### Finding the share of Si replaced by Sn that gives Si3N4 (P6_3/m) a desired lattice parameter c

At which share of Si replaced by Sn does the lattice parameter c of Si3N4 (P6_3/m) come to 2.9978 Å, within 0.0300 Å? We settle this by calculations with MACE-MPA-0 in MACE. Calculations are available only at the following settings: 0, 16.7, 50, 83.3 and 100 %.

We begin at 83.3 % and obtain 3.3663 Å.

Since the result is too high and one point says nothing about the trend, we add a run at 50 %. It gives 3.1716 Å.

The last two runs, joined by a straight line, suggest about 20 %. We therefore try 16.7 %, the nearest available setting, which gives 3.0030 Å.

The result lies within the tolerance of the target value, so no further runs are needed.

It is useful to see these runs side by side, so the table below repeats each of them in the order in which it was made.

| share replaced (%) | c (Å) |
|---|---|
| 83.3 | 3.3663 |
| 50 | 3.1716 |
| 16.7 | 3.0030 |